The task is to set the share of In replaced by Al so that the longitudinal speed of sound of In4As3P (Pmm2) is 4.1 km/s, give or take 0.1 km/s. We use PET-OMAD-S calculations in UPET. The runs are limited to 0, 25, 50, 75 and 100 %.

We begin with a run at 25 %. It gives 4.4 km/s. The value is too high. With only one run, we do not know which direction helps. We try 50 % next and get 4.8 km/s.

From the last two runs, a straight line puts the target near 6 %. We use 0 %, which is nearest. This gives 4.1 km/s. That is close enough to the target of 4.1 km/s. The search stops here.